### Choosing the biaxial strain in the (100) plane that gives TaVMoO8 (Cm) a wanted volume per atom

Using PBEsol in VASP, we look for the biaxial strain in the (100) plane that brings the volume per atom of TaVMoO8 (Cm) to 13.11 Å³, within 0.05 Å³. Keep in mind, though, that runs are possible at -4.5, -3, -1.5 and 0 % and nowhere in between.

We start at -1.5 %, which gives 13.00 Å³. The value so far is too low, and since stretching a crystal usually gives it more volume, the next setting to try is 0 %, which gives 13.25 Å³. Here the search ends without a setting that works. The target of 13.11 Å³ lies between the results for -1.5 % and 0 %, which are neighbours among the available settings, but neither result is within the tolerance. The closer of the two is -1.5 %, with 13.00 Å³, and a straight line between the two results would reach the target at about -0.8 %.